# Setting the band gap of MgZnO2 (R-3m) through the choice of biaxial strain in the (0001) plane

The task is to find the biaxial strain in the (0001) plane that puts the band gap of MgZnO2 (R-3m) at 2.514 eV, with a tolerance of 0.020 eV. We calculate with PBE+D3(BJ), using CP2K 2026.2. All structures were first relaxed with PBEsol. The calculations here then started from them. The available settings are -1, 0, +1 and +2 %. There are no runs at any other setting.

The first calculation, at +2 %, yields 2.468 eV. Too low at an extreme setting means the search can only move one way. The next run uses 0 % and returns 2.620 eV.

Draw a straight line through the last two points: it hits the target near +1.4 %. We take +1 %, the closest setting, and get 2.549 eV. +1 % and +2 % are neighbouring settings, and the target of 2.514 eV lies between their results. Neither result is within the tolerance, so no setting qualifies. The closest is +1 %, at 2.549 eV. A straight line between the two results reaches 2.514 eV at about +1.4 %.

The table lists every run described above, in the order in which they were made.

| strain (%) | band gap (eV) |
|---|---|
| 2 | 2.468 |
| 0 | 2.620 |
| 1 | 2.549 |